Search among single layers for a target effective hole mass

Candidates: 11 single layers. Target: an effective hole mass of 0.225 mₑ, within 0.020 mₑ. Method PBE, code GPAW, one candidate per run. The minimum direct gap of each candidate is known from previous calculations:

| candidate | minimum direct gap (eV) |
|---|---|
| SnSe2 | 1.1 |
| ZrTiPtS6 | 1.2 |
| AuI | 2.3 |
| Mg2GeSe6S | 1.5 |
| Zr2TiSe2S4 | 0.5 |
| AuBr | 2.1 |
| Hf2TiSe2S4 | 0.4 |
| ZnCdI4 | 2.3 |
| V2Sn3O8 | 2.2 |
| AuCl | 2.2 |
| Hf2SeS3 | 1.0 |

Trend from earlier results, limited to single layers: larger minimum direct gap, mostly larger effective hole mass. Candidates are picked accordingly. Starting with ZnCdI4 gives an effective hole mass of 0.622 mₑ. The value is above the target, so Mg2GeSe6S comes next. Its minimum direct gap, 1.5 eV, is smaller, and its result is 0.630 mₑ. The result for Mg2GeSe6S moved away from the target, against the rule of thumb. Minimum direct gap alone does not decide the outcome. The search continues. Since the value is above the target, a candidate with a smaller minimum direct gap follows: Zr2TiSe2S4, at 0.5 eV. Result: 0.182 mₑ. Since the value is below the target, a candidate with a larger minimum direct gap follows: SnSe2, at 1.1 eV. Result: 0.365 mₑ. Too high. The next choice is Hf2SeS3, whose minimum direct gap is smaller at 1.0 eV. It yields 0.226 mₑ. This is the crystal that was looked for, after five runs.